Among 8 crystals that contain manganese, we look for one whose minimum direct gap lies within 0.07 eV of 0.74 eV. The calculations use CP2K 2026.2 at the PBE level, one candidate at a time. All structures were first relaxed with r2SCAN and then used unchanged in the calculations.

The table below gives the known mean atomic mass of every candidate.

| candidate | mean atomic mass (u) |
|---|---|
| TiMnO3 (R-3) | 30 |
| MnGeO3 (R-3) | 35 |
| SrMnSbF (P4/nmm) | 71 |
| MnAl2O4 (spinel) | 25 |
| MnCO3 (R-3c) | 23 |
| MnSnO3 (R-3) | 44 |
| ZrMnO3 (R-3) | 39 |
| LaMnSbO (P4/nmm) | 83 |

Among crystals that contain manganese, a higher mean atomic mass has mostly gone with a smaller minimum direct gap in earlier results. The search uses this to decide which candidate to try.

The search starts with ZrMnO3. Its minimum direct gap comes out at 2.36 eV.

As the value exceeds the target, a crystal with a higher mean atomic mass is chosen next. This is LaMnSbO, at 83 u, and the result is 0.70 eV.

The value is close enough to 0.74 eV, so this is the crystal required.